Search among 9 crystals of space group R-3 that contain oxygen for a minimum direct gap of 1.9 eV, tolerance 0.1 eV. Each candidate run separately with r2SCAN in the unnamed code.

Formation energy of the candidates, from earlier calculations:

| candidate | formation energy (eV/atom) |
|---|---|
| MgSnO3 | -2.309 |
| Sr2ScBiO6 | -2.674 |
| MgGeO3 | -2.342 |
| MgSiO3 | -2.959 |
| Li2NbSbO6 | -2.304 |
| Sc6TeO12 | -3.342 |
| La2ScInO6 | -3.291 |
| Ba2TaBiO6 | -2.769 |
| LiBiO3 | -1.295 |

For crystals of space group R-3 that contain oxygen, a higher formation energy mostly goes with a smaller minimum direct gap. That is from earlier results. We use it to pick the next candidate. First calculation, MgSnO3: 3.7 eV. The value is too high. With a higher formation energy of -1.295 eV/atom, LiBiO3 is next and gives 1.9 eV. That matches the target of 1.9 eV. This is the crystal we looked for.